# Setting the lattice parameter c of AlIn2As2P (Imm2) by variation of share of In replaced by Ga

The share of In replaced by Ga giving a lattice parameter c of 4.0595 Å ± 0.0090 Å for AlIn2As2P (Imm2) is sought. Runs are made with PBEsol in the unnamed plane-wave code. The available settings are limited to 0, 25, 50, 75 and 100 %.

A first run at 100 % gives 3.9556 Å.

Since the first run, at the outermost setting, came out too low, the search is confined to the settings on one side of it. The next run, at 50 %, gave 4.0551 Å. This is within the tolerance, and the search ends.